### Determining the biaxial strain in the (0001) plane that yields a target density in ReMoTe2S2 (P3m1)

Calculations with PBE+D3(BJ) in GPAW 26.7.0 are used to find the biaxial strain in the (0001) plane at which the density of ReMoTe2S2 (P3m1) matches 8.459 g/cm³, with a tolerance of 0.010 g/cm³. Runs were possible at -0.8, 0, +0.8 and +1.6 % only, and the discussion below is confined to these settings.

The first calculation, at 0 %, gives 8.370 g/cm³. At −0.8 %, the calculation gives 8.464 g/cm³. This setting was selected because the preceding value was too low and because stretching a crystal usually lowers its density.

The result agrees with the target of 8.459 g/cm³ to within the tolerance, so no further runs are required. Interpolation between the calculated points indicates that exactly 8.459 g/cm³ would correspond to a setting of about −0.757 %.